I searched 11 crystals that contain cadmium for a minimum direct gap of 0.818 eV within 0.090 eV. The minimum direct gap of each candidate was computed individually with HSE06 in VASP. Earlier calculations give the formation energy for every candidate, as shown below.

```
candidate	formation energy (eV/atom)
CdCuAgSiSe4 (I-4)	-0.5016
CdS (wurtzite)	-0.7464
Ga2CdGeAs4 (I-42m)	-0.3056
KCdF3 (cubic perovskite)	-2.5405
Li2CdSnS4 (I-42m)	-0.9519
CdCu2SnSe4 (I-4)	-0.4983
LiCdAgSiSe4 (I-4)	-0.7139
Cd2HgC3N6 (C2/m)	0.2095
InCdPS (R3m)	-0.5254
GaCd2AuS4 (I-42m)	-0.5933
In2CdO4 (spinel)	-1.5366
```

Among crystals that contain cadmium, a higher formation energy has mostly gone with a smaller minimum direct gap in earlier results. This guided the choice of candidates.

1. I began with CdS, which gave 2.197 eV.
2. The value was too high. CdCu2SnSe4 has a higher formation energy (-0.4983 eV/atom) and gave 0.741 eV.

That places the crystal within the tolerance, and the search among the candidates ended there.